**Matching a wanted minimum direct gap within a set of crystals that contain indium**

Using GPAW 26.7.0 with WC, we calculate the minimum direct gap of 13 crystals that contain indium one at a time, until one reaches 0.451 eV within 0.070 eV. All structures had first been relaxed with PBE, and the calculations were then done on those structures. The table below lists the mean atomic mass of each candidate, which is already known.

```
candidate	structure	mean atomic mass (u)
AlInAs2	R3m	72.91
ScInN2	R-3m	46.95
Ga3InO6	Cm	42.00
YIn2N3	Immm	60.09
In2CdTe4	I-4	121.78
AlInO3	R-3c	37.96
YAlInN3	Imm2	45.45
AlInP2	R3m	50.94
ScAlIn2O6	R3	39.76
CsInCl2	Cmcm	79.66
Sc2GaInCd2O8	C2/m	44.80
Ga4InP5	Imm2	54.86
HfIn2GeO7	Cm	53.89
```

To choose among the candidates, we use a trend seen in earlier results for crystals that contain indium: those with a higher mean atomic mass mostly show a smaller minimum direct gap.

The calculation for AlInAs2 comes first and gives 0.254 eV. Since the value is too low, the next candidate should have a lower mean atomic mass. We take YIn2N3, with 60.09 u, which gives 0.430 eV. With this, the target of 0.451 eV is met, and the search among the crystals ends.